The question is which of 11 crystals of space group Amm2 reaches a minimum optical phonon frequency of 40.0 cm⁻¹, to within 6.0 cm⁻¹. Each candidate is calculated in turn using PET-MAD-S 1.6 in UPET.

The table below lists the bulk modulus of every candidate, taken from earlier calculations.

<table>
<tr><th>candidate</th><th>bulk modulus (GPa)</th></tr>
<tr><td>MgHg3S4</td><td>55.1</td></tr>
<tr><td>Na4Au2SbAs</td><td>26.0</td></tr>
<tr><td>Al11Ga</td><td>82.3</td></tr>
<tr><td>GaB3P2N2</td><td>169.9</td></tr>
<tr><td>TiNbAl4</td><td>114.1</td></tr>
<tr><td>Ta2MoCN2</td><td>293.7</td></tr>
<tr><td>Pt3Ru7</td><td>284.0</td></tr>
<tr><td>TiTaAl4</td><td>115.6</td></tr>
<tr><td>TiVWN3</td><td>305.8</td></tr>
<tr><td>GaIn3Sb3N</td><td>54.1</td></tr>
<tr><td>MgCuH3F</td><td>48.3</td></tr>
</table>

For crystals of space group Amm2, earlier results show that a higher bulk modulus mostly goes with a higher minimum optical phonon frequency, and the choice of candidates followed this trend. The first candidate is GaB3P2N2, and its minimum optical phonon frequency comes out as 168.5 cm⁻¹. This is too high, so a crystal with a lower bulk modulus is next: Na4Au2SbAs, whose bulk modulus is 26.0 GPa. It gives 45.7 cm⁻¹. The result for Na4Au2SbAs, 45.7 cm⁻¹, is close enough to 40.0 cm⁻¹, and the search ends here.